At what pressure does the density of ZrMo2 (cubic Laves) reach 9.16 g/cm³, within 0.02 g/cm³? Calculations with vdW-DF-C09 in SIESTA 5.4.2 answer this. Only a limited set of settings is available. It consists of 0, 2.5, 5 and 10 GPa.

The first run, at 0 GPa, gives 8.75 g/cm³. Here the result is too low. It is known that pressure raises the density. Following this, we try 2.5 GPa. It yields 8.86 g/cm³. Next comes a linear estimate. The last two runs point to about 9.3 GPa. At 10 GPa, the closest setting, the result is 9.16 g/cm³. Close enough. The target of 9.16 g/cm³ is reached, and the search ends after three runs.